Which of 14 crystals of space group P-3m1 has an elastic constant C13 of 43.51 GPa, within 4.00 GPa? The elastic constant C13 is calculated with SevenNet-l3i5 in SevenNet for one candidate at a time. The following table reports the mean nearest-neighbour distance of each candidate from earlier calculations.

```
candidate    mean nearest-neighbour distance (Å)
ZrHfIn2Si2                                2.8623
Ag3Bi2SbS6                                2.8022
MnFe2Ni9                                  2.4743
Co2IrSi6                                  2.3055
ZnCd2F6                                   2.2504
Ag3Bi2SbTe6                               3.0596
Zn2SnTeSe2                                2.7784
Ag3Bi2SbSe6                               2.9030
Sc2AlN3                                   2.1630
Hf3V3Al6C10                               2.0752
MnCo9Pt2                                  2.5132
CoRu2Si6                                  2.3592
CuAu2Ge3                                  2.6115
CrMo3N4                                   2.1484
```

Among crystals of space group P-3m1, a larger mean nearest-neighbour distance mostly goes with a smaller value of elastic constant C13, according to earlier results. The search makes use of this.

The first candidate is ZrHfIn2Si2, with an elastic constant C13 of 79.55 GPa.

Too high a value calls for a larger mean nearest-neighbour distance, so Ag3Bi2SbTe6 (3.0596 Å) follows. It gives 37.98 GPa.

To raise the value, the next candidate is Ag3Bi2SbSe6, with a smaller mean nearest-neighbour distance of 2.9030 Å. Its result is 45.53 GPa.

The crystal therefore meets the requirement, and no further candidate is examined.